Searching among crystals that contain silicon for a target minimum direct gap

The question here is which of 13 crystals that contain silicon has a minimum direct gap of 3.7 eV, within 0.2 eV. The minimum direct gap is calculated for one candidate at a time with LDA in SIESTA. The crystal structures had been relaxed beforehand with PBE. Each candidate's mean atomic mass is known in advance, as the following table shows.

<table>
<tr><th>candidate</th><th>mean atomic mass (u)</th></tr>
<tr><td>Si3C (R3)</td><td>24.1</td></tr>
<tr><td>Si4GeC5 (P3m1)</td><td>24.5</td></tr>
<tr><td>ZrSi5N8 (I-4)</td><td>24.6</td></tr>
<tr><td>ZrSiGe2O6 (P4/mmm)</td><td>36.1</td></tr>
<tr><td>ZrSiO4 (I4_1/a)</td><td>30.6</td></tr>
<tr><td>Si2Ge3 (R3m)</td><td>54.8</td></tr>
<tr><td>MgSiN2 (I-42d)</td><td>20.1</td></tr>
<tr><td>ZnSiN2 (R3m)</td><td>30.4</td></tr>
<tr><td>MgSiN2 (Pna2_1)</td><td>20.1</td></tr>
<tr><td>SiGe3 (R-3m)</td><td>61.5</td></tr>
<tr><td>Si3Ge (R3)</td><td>39.2</td></tr>
<tr><td>Si5SnPbC5 (P3)</td><td>43.9</td></tr>
<tr><td>Si5Ge (Imm2)</td><td>35.5</td></tr>
</table>

Among crystals that contain silicon, a higher mean atomic mass has mostly gone with a smaller minimum direct gap in earlier results, and the choice of candidates follows this.

1. Starting with Si3Ge, the calculation gives 0.6 eV.
2. Next comes MgSiN2 (I-42d), chosen for its lower mean atomic mass of 20.1 u because the last result was too low, and it yields 3.6 eV.

Here the tolerance is met, and this crystal is the one that was looked for.